At which strain along [11-20] under uniaxial stress does the density of MnFe2Co (R-3m) come to 8.408 g/cm³, within 0.004 g/cm³? Calculations with MACE-MPA-0 in MACE are used to answer this. Calculations are available only at the following settings: -2, -1, 0, +1 and +2 %.

The search begins at 0 %, which gives 8.392 g/cm³.

The next run uses -1 % and gives 8.408 g/cm³. This choice follows from the value so far being too low, since stretching a crystal usually lowers its density.

This is within the tolerance, and the search ends after two runs.